We set out to find which strain along [010] under uniaxial stress gives MgZn6O7 (C2/m) a minimum direct gap of 1.854 eV, within 0.004 eV, by calculating with r2SCAN in VASP. The structures used here come from an earlier relaxation with PBEsol, a different method from the one used for the values. The choice is limited, as the calculations can be carried out only at -2.4, -1.2, 0, +1.2 and +2.4 %.

We begin at 0 %, which yields 1.880 eV. The result lies above the target. To learn which way to move, we need a second point, so the next run is at +2.4 %. It comes out at 1.920 eV. A straight line through the last two runs reaches the target at about −1.6 %. The nearest available setting is −1.2 %, which gives 1.857 eV. That is within the tolerance, so the search stops here.